Target: a film height of 3.32 Å for Hf2TeSeS2 (single layer), within 0.01 Å. Setting varied: biaxial strain in its plane. Each run is calculated with SevenNet-l3i5 in SevenNet 0.13.0. The workflow accepts -2.4, -1.2, 0, +1.2 and +2.4 % as settings and no others.

The first run, at -2.4 %, gives 3.36 Å. With the first run at an end of the range and its value too high, only one direction is left to explore. The workflow continues with 0 %: 3.27 Å. From the last two runs, a linear estimate places the target at about -1.3 %. At -1.2 %, the nearest setting available, the result is 3.32 Å. The result matches the target 3.32 Å within the tolerance, so no further runs are needed.